## Search over biaxial strain in the (0001) plane for a chosen band gap of GaBAs2 (R3m)

The band gap of GaBAs2 (R3m) depends on the biaxial strain in the (0001) plane. The aim is a value of 0.395 eV, within 0.010 eV. The runs use r2SCAN in GPAW. Calculations are available only at 0, +0.8, +1.6 and +2.4 %.

A first calculation at 0 % yields 0.592 eV. The first run used an extreme setting. Its value was too high. Only settings on one side remain. The next run uses +0.8 %. It gives 0.524 eV. A linear estimate from the last two runs puts the target near +2.32 %. The closest setting that can be used is +2.4 %. The run there gives 0.398 eV. This is within the tolerance. The search ends here.